Finding the biaxial strain in the (001) plane that gives GaInAsP (Pmn2_1) a chosen strain normal to the plane

The question is which biaxial strain in the (001) plane brings the strain normal to the plane of GaInAsP (Pmn2_1) to -1.89 %, within 0.20 %. Calculations with PBE in VASP 6.6.1 answer it. The available settings are -2, -1, +1 and +2 %. No others can be run.

The first run, at -1 %, gives 0.94 %.

So far the result is too high. Since a crystal that is stretched in a plane usually gets thinner across it, the next setting is +2 %. It gave -1.90 %.

This is close enough to -1.89 %. The search is complete.

For an exact -1.89 %, interpolation between runs suggests about +1.99 %.